For TaNbW2Se8 (Pmm2), we look for the biaxial strain in the (010) plane that gives a mean nearest-neighbour distance of 2.5413 Å within 0.0010 Å, using r2SCAN+D3(BJ) calculations in VASP. The setup permits runs at -3.6, -2.4, -1.2 and 0 %. No intermediate or further settings enter the calculation.

At 0 %, the first calculation yields 2.5561 Å. So far the value is too high. We know that stretching a crystal usually moves its atoms apart. The next run therefore uses -2.4 % and returns 2.5410 Å. This is close enough to the target of 2.5413 Å, and the protocol ends after two runs.